Screening crystals with the Heusler structure by quasiparticle mass enhancement

Here the task is to find, among 13 crystals with the Heusler structure, a crystal whose quasiparticle mass enhancement is 0.992, with a tolerance of 0.040. Each candidate is calculated separately with PBEsol+DMFT, running w2dynamics. For the structures I relied on a prior relaxation with r2SCAN, a separate method from the one behind these numbers. DMFT describes the paramagnet at 600 K. The table below lists the maximum instantaneous d-shell moment of every candidate, taken from earlier calculations.

```
candidate,max. instantaneous moment of a d shell (μB)
TaAlCo2,1.46
TiTa2W,1.64
LiNi2Ge,0.96
AlCuPd2,0.66
Al2CoNi,1.34
TaAlNi2,1.02
TiTaRu2,1.57
AlGaRh2,1.14
LiCo2Si,1.33
Al2RhIr,1.13
Al2NiPt,0.93
NbCo2Ir,1.75
CuPd2Sn,0.66
```

Earlier results tell me that, for crystals with the Heusler structure, the quasiparticle mass enhancement mostly follows the maximum instantaneous d-shell moment. This guides which candidate I try next.

1. The first candidate is Al2CoNi. It gives 1.518.
2. Too high, then. I move to LiNi2Ge, whose maximum instantaneous d-shell moment is smaller at 0.96 μB, and get 1.340.
3. Since the value lies above the target, I choose a crystal with a smaller maximum instantaneous d-shell moment. This is AlCuPd2 (0.66 μB), which gives 1.012.

The result lies within the tolerance of the target, which makes this the crystal I wanted.